Calculations in VASP with G0W0@PBEsol give the minimum direct gap of one candidate at a time. The search covers 8 crystals of space group C2. The target is 2.6 eV, within 0.2 eV. The structures were relaxed beforehand with PBE, a different method. The mean atomic mass of each candidate is already known:

| candidate | mean atomic mass (u) |
|---|---|
| LiScBi2O7 | 53 |
| Al4N3F3 | 21 |
| HfSi2O6 | 37 |
| CdSi2PbO7 | 44 |
| Si2CO6 | 18 |
| LiScAs2O7 | 29 |
| Si2SnO6 | 30 |
| CdSi2SnO7 | 36 |

Among crystals of space group C2, a higher mean atomic mass mostly goes with a smaller minimum direct gap. Earlier results show this. We use it to pick the next candidate.

The search begins with LiScBi2O7. It gives 1.6 eV. This falls short. A lower mean atomic mass should help, so CdSi2PbO7 is tried. Its mean atomic mass is 44 u, its result 2.5 eV. The result matches 2.6 eV within the tolerance. The search among the crystals stops here.